At which strain along [001] under uniaxial stress does the volume per atom of Mg3ZnO4 (P4/mmm) reach 9.702 Å³, within 0.006 Å³? Calculations with PET-OMat-S in UPET 0.3.1 answer this. Runs can be made at -3.6, -2.4, -1.2 and 0 % only.

The first run, at 0 %, gives 9.792 Å³.

So far the value was too high. The search moved to -1.2 % because stretching a crystal usually gives it more volume. This run gave 9.746 Å³.

A linear estimate from the last two runs puts the target near -2.3 %. The closest setting is -2.4 %, which gives 9.704 Å³.

The value is within the tolerance of the target, so the search stopped.